We look among 10 crystals of space group P-1 for one with a formation energy of −2.51 eV/atom, within 0.09 eV/atom. The candidates are calculated one after the other with r2SCAN+rVV10, using VASP.

Earlier calculations give the volume per atom for every candidate, as set out in the following table.

| candidate | volume per atom (Å³) |
|---|---|
| GePb5O8 | 15.92 |
| NiSb2F12 | 12.37 |
| CrSb2F12 | 12.98 |
| Sn5PbO8 | 16.72 |
| SnPb5O8 | 17.70 |
| MoTe4Br | 30.66 |
| MnSb2F12 | 13.07 |
| Ge4Se3S | 22.93 |
| H2SeC6S2I2 | 17.49 |
| SiPb5O8 | 15.40 |

Among crystals of space group P-1, a larger volume per atom has mostly gone together with a higher formation energy in earlier results, and this is used to choose among the candidates. The search begins with SiPb5O8, for which the calculation gives −1.58 eV/atom. The result is above the target. We therefore move to a smaller volume per atom and take NiSb2F12 (12.37 Å³), which gives −2.48 eV/atom. This is the crystal that was sought, so the search stops after two runs.